We screen 17 crystals that contain phosphorus for a maximum zone-centre phonon frequency without LO shift of 838.80 cm⁻¹, allowing 20.00 cm⁻¹, with sequential r2SCAN+D3(BJ) calculations in the unnamed code.

The table below lists the mean atomic mass, which we know in advance for all candidates.

```
candidate         mean atomic mass (u)
Mg3P2 (Pn-3m)                       27
Ga2AsP (R3m)                        61
AlGa4InP6 (R3)                      51
PTeI (P3m1)                         95
InPSe2S2 (C2)                       61
BP (wurtzite)                       21
Al3AsP2 (P3m1)                      36
PH13C16O2 (P-1)                      8
As3PTe6 (Pm)                       102
Ca3Ag3Bi2P (P-6)                    99
As3PSe6 (Pm)                        73
Ga3AsP2 (P3m1)                      58
Al4GaP5 (R3m)                       33
CdP2 (Pna2_1)                       58
PS2 (C2/m)                          32
Ag5PS4I2 (Amm2)                     79
Al2AsP (R3m)                        40
```

The choice of candidates follows a trend seen in earlier results for crystals that contain phosphorus. In these, a higher mean atomic mass usually comes with a lower maximum zone-centre phonon frequency without LO shift.

1. The search begins with AlGa4InP6, which yields 448.80 cm⁻¹.
2. A lower mean atomic mass should raise the result, so we calculate Al3AsP2, with 36 u, and find 449.70 cm⁻¹.
3. To bring the value up, we move to BP, which has a lower mean atomic mass (21 u). Its result is 825.11 cm⁻¹.

BP gives 825.11 cm⁻¹, within the tolerance, so the search stops here after three runs.